For MoP (WC type), the share of P replaced by As was sought at which the lattice parameter a equalled 3.206 Å to within 0.006 Å. All runs used PBEsol in VASP. Runs were restricted to 0, 33.3, 66.7 and 100 %.

Run one was done at 33.3 % and gave 3.248 Å. The result exceeded the target, and a single run did not show which way to go. A second run at 100 % gave 3.319 Å. Since the step had gone the wrong way, the next run was made at 0 %, giving 3.208 Å. This satisfied the target value, 3.206 Å, within the tolerance. The search was stopped after three runs.

All runs from the steps above were collected in the table below, earliest first.

```
share replaced (%)	a (Å)
33.3	3.248
100	3.319
0	3.208
```